**Target electron affinity: a search among films with (11-20) faces that contain tellurium**

This memo tracks a search through 13 films with (11-20) faces that contain tellurium for an electron affinity of 3.01 eV, within 0.06 eV. Each candidate is run separately with PBEsol in VASP 6.6.1.

Here is the band gap of each candidate, taken from earlier calculations:

\begin{tabular}{lrrr}
\hline
candidate & crystal structure & film & band gap (eV) \\
\hline
MgZnTe2(11-20) & P3m1 & 4.4 Å & 2.8 \\
GePb4Te4Se(11-20) & R3m & 4.4 Å & 1.0 \\
Cd2Pb3Te4Se(11-20) & R-3m & 6.6 Å & 0.2 \\
CdPbTeSe(11-20) & P3m1 & 4.6 Å & 1.9 \\
YInTeSe(11-20) & R3m & 8.4 Å & 0.8 \\
Sn5Te4Se(11-20) & R-3m & 4.4 Å & 0.8 \\
MgCdTeS(11-20) & R3m & 4.3 Å & 2.6 \\
AgInTe2(11-20) & R3m & 9.2 Å & 0.7 \\
GeSn2Te2S(11-20) & P3m1 & 8.4 Å & 0.6 \\
SrGeTeO6(11-20) & P312 & 7.6 Å & 1.5 \\
Na2Li2TeSe(11-20) & R3m & 4.7 Å & 2.4 \\
Hg5Te3Se2(11-20) & R3m & 4.5 Å & 1.2 \\
LiInTe2(11-20) & P3m1 & 9.0 Å & 1.1 \\
\hline
\end{tabular}

For films with (11-20) faces that contain tellurium, earlier results point to a trend: as the band gap goes up, the electron affinity mostly goes down. So a larger band gap suggests a smaller electron affinity, and we pick accordingly.

Our first run is on GeSn2Te2S(11-20), which gives 4.04 eV. Above target, so on to SrGeTeO6(11-20), where the band gap is larger (1.5 eV). It gives 5.27 eV. That went the wrong way. SrGeTeO6(11-20) does not follow the rule of thumb, which tells us band gap is not all that counts. On with the search. Since the value is too high, we try MgZnTe2(11-20), which has a larger band gap of 2.8 eV. Result: 3.02 eV. This is the crystal we were looking for, so the search stops after three runs.